This search targets a band gap of 1.755 eV, within 0.020 eV, for Sr2HfTiO6 (P4/mmm). The variable is the pressure, and PBEsol calculations in SIESTA supply each value. All calculations start from structures that PBE had already relaxed. Only the settings 0, 5, 10 and 15 GPa enter the calculations, so the answer must come from among them.

The search starts at 15 GPa, where the result is 1.927 eV. With the first run at the edge of the range and its value too high, every remaining candidate lies on one side. The search turns to 10 GPa and obtains 1.868 eV. The two most recent runs define a straight line that meets the target at about 0.4 GPa. The run at 0 GPa, the nearest available setting, gives 1.723 eV. The target lies between the results at 0 GPa and 10 GPa, so the next run is at 5 GPa, between them. It gives 1.800 eV. No available setting meets the target. The target of 1.755 eV lies between the results for 0 GPa and 5 GPa, which are neighbours, and 0 GPa comes closest with 1.723 eV. Linear interpolation between them places the target near 2.1 GPa.